## Which of the crystals that contain lutetium has the wanted shear modulus

I was looking for one among 10 crystals that contain lutetium with a shear modulus of 133.9 GPa, to within 5.0 GPa. Each candidate was calculated in turn in Quantum ESPRESSO 7.5 using PBE.

I started from the volume per atom values that earlier calculations had produced for the candidates:

| candidate | structure | volume per atom (Å³) |
|---|---|---|
| Lu2O3 | P-3m1 | 12.5 |
| LuN | rock salt | 13.3 |
| LuYO3 | P3m1 | 13.1 |
| LuAlN2 | P4/mmm | 11.3 |
| LuS | zinc blende | 26.2 |
| LuY3N4 | Pm-3m | 14.4 |
| LuYN2 | P4/mmm | 14.0 |
| LuS | rock salt | 19.2 |
| NaLuO2 | I4_1/amd | 12.7 |
| LaLuSO2 | P3m1 | 21.7 |

In earlier results for crystals that contain lutetium, the shear modulus was mostly lower when the volume per atom was larger, which I used to pick the next candidate.

First I calculated LuS (zinc blende). Its shear modulus was 13.5 GPa.

The result was below the target, so the next candidate needed a smaller volume per atom. I chose LuY3N4 (14.4 Å³), which gave 126.2 GPa.

A linear estimate from the previous two results put the target at a volume per atom near 13.6 Å³. Next was LuN, whose volume per atom of 13.3 Å³ was the closest left, and it came out at 146.0 GPa.

Joining the last two results with a straight line gave about 14.0 Å³ for the volume per atom needed. I picked LuYN2 (14.0 Å³), the nearest one left, and got 131.8 GPa.

That was within the tolerance of the target, so this crystal was the one I was looking for.